Exercise: search 10 crystals of space group I-4m2 for a Young's modulus of 116.9 GPa. The tolerance is 2.0 GPa. We calculate one candidate at a time with r2SCAN in GPAW.

Before starting, we collect the mean nearest-neighbour distance of each candidate. These results come from earlier calculations and appear in the table below.

| candidate | mean nearest-neighbour distance (Å) |
|---|---|
| Ga3SbP2 | 2.44 |
| Al2AgAsSe2 | 2.47 |
| In2AgAsSe2 | 2.63 |
| Ga2InSb2P | 2.58 |
| Cd2HgTe2Se | 2.76 |
| Cd3Se2S | 2.60 |
| ZnCd2Se3 | 2.56 |
| ZnCd2Te3 | 2.75 |
| Ga2AgAsSe2 | 2.48 |
| Hg3Se2S | 2.64 |

We can use a trend found in earlier results for crystals of space group I-4m2. In these crystals, the Young's modulus is mostly lower where the mean nearest-neighbour distance is larger. That guides our choice. The first candidate is Al2AgAsSe2. Its Young's modulus comes out as 60.9 GPa. We are below the target. We therefore move to a smaller mean nearest-neighbour distance. The candidate Ga3SbP2 has 2.44 Å and gives 115.9 GPa. That is close enough to 116.9 GPa. This crystal is our answer.